Which of 13 crystals of space group I4/m has a shear modulus of 35.3 GPa, within 3.0 GPa? Candidates are calculated one after another with SevenNet-l3i5 in SevenNet.

For each candidate, the volume per atom from previous calculations is shown in the table below.

| candidate | volume per atom (Å³) |
|---|---|
| Ti4CrN5 | 9.477 |
| Ru4W | 14.405 |
| Mg4VO5 | 9.912 |
| Hf4CrN5 | 11.416 |
| HfNbPb2O6 | 14.028 |
| CdSn4Se5 | 26.938 |
| Zr4HfO10 | 11.284 |
| VW4N5 | 10.107 |
| Pd4W | 15.185 |
| Ta4C5 | 12.217 |
| Nb4VN5 | 10.577 |
| CrNi4 | 10.921 |
| Nb5Se4 | 19.247 |

Among crystals of space group I4/m, a larger volume per atom has mostly been found together with a lower shear modulus in earlier calculations, and the search is guided accordingly.

The first candidate is Zr4HfO10, with a shear modulus of 95.6 GPa.

This is too high, so a crystal with a larger volume per atom is taken next: Nb5Se4, with 19.247 Å³. It gives 30.2 GPa.

Since the value is too low, Pd4W is calculated next for its smaller volume per atom of 15.185 Å³. The result is 54.9 GPa.

The search is recorded as unsuccessful after three runs. The volume per atom of the wanted crystal should lie between 15.185 Å³ and 19.247 Å³, as inferred from the results and the rule that guided the search. Among the untried candidates, none has a volume per atom in that range. Of the computed crystals, Nb5Se4 came closest, at 30.2 GPa.